**Control of the minimum direct gap of MgGeSn2O4 (Cm) by the pressure**

For MgGeSn2O4 (Cm), we search for the pressure that gives a minimum direct gap of 1.319 eV, within 0.004 eV, using rev-vdW-DF2 as implemented in VASP 6.6.1. We compute this quantity only at 0, 0.5, 1 and 2 GPa.

At 0 GPa, the calculation yields 1.233 eV. The search starts at one end of the range, where the value turns out too low. The remaining settings all lie on one side, and the run with 0.5 GPa returns 1.267 eV. The straight line through the two most recent points crosses the target at roughly 1.26 GPa. Running at 1 GPa, as close as the settings allow, gives 1.292 eV. A straight line through the last two runs reaches the target at about 1.54 GPa. The nearest available setting, 2 GPa, gives 1.318 eV. This run satisfies the tolerance and completes the search.